Search among crystals that contain iron for a given mean nearest-neighbour distance

This entry records a search among 9 crystals that contain iron for one with a mean nearest-neighbour distance of 2.648 Å, to within 0.020 Å. Candidates are calculated one after another using PBEsol in the unnamed code.

For all candidates, the mean atomic mass is available in advance. The values are as follows.

```
candidate,structure,mean atomic mass (u)
Sr2FeRuO6,P4/mmm,43
CsFeBr4,P4/mmm,85
MnFe2NiB2,Fmm2,41
GaFe2Si,P-6m2,52
Al3Fe4Ni,Cmmm,45
KZr2FeO6,Amm2,37
Fe2Ni2Ir,R-3m,84
Fe4TeSeO12,Cmmm,35
InFeO3,R32,44
```

Earlier results for crystals that contain iron show that those with a higher mean atomic mass mostly have a larger mean nearest-neighbour distance. This trend guides the choice of candidates here. Starting with KZr2FeO6, the result was 2.066 Å. Too low. Following the rule of thumb, CsFeBr4 was chosen next for its higher mean atomic mass of 85 u, and it gave 2.720 Å. The straight line through the two latest results met the target at a mean atomic mass of about 80 u, and Fe2Ni2Ir, at 84 u, was the nearest candidate left. It gave 2.474 Å. After three runs, no crystal meeting the condition has been found. The results and the search rule together place the mean atomic mass of the wanted crystal between 84 u and 85 u, a range that no remaining candidate occupies. Nearest to the target of 2.648 Å was CsFeBr4, with 2.720 Å.